Search over thickness of a film with (0001) faces for a given ionisation energy in GeO2 (P3_221)

This section looks for the thickness of a film with (0001) faces at which the ionisation energy of GeO2 (P3_221) is 8.24 eV, within 0.01 eV. All runs use PBEsol in CP2K 2026.2. Calculations can be carried out only at the following settings: 5.7, 7.6, 9.5 and 11.4 Å.

At 11.4 Å, the first run gives 8.28 eV. With the first run at the end of the available range and its result too high, all remaining candidates lie on one side. 7.6 Å is tried next and gives 8.17 eV.

Since the results at 7.6 Å and 11.4 Å bracket the target, 9.5 Å is tried next and gives 8.25 eV. Here the result falls within the tolerance, which concludes the search.